# On the choice of pressure that gives GeSnPb2 (P3m1) a desired density

Calculations with PBE in Quantum ESPRESSO are used to determine the pressure at which GeSnPb2 (P3m1) attains a density of 7.46 g/cm³, to within 0.03 g/cm³. The search is confined to the settings 0, 1, 2 and 3 GPa, since these are the only ones at which a run can be made.

At 1 GPa, the starting point, the result is 7.08 g/cm³. It is known that pressure raises the density. With the current value too low, this fixes the side on which the search must continue, and the run with 2 GPa returned 7.28 g/cm³. On a linear estimate based on the last two runs the target lies at roughly 2.9 GPa. Of the settings available, 3 GPa comes closest, and there the result is 7.46 g/cm³. The value is within the tolerance, so the search stops at this point.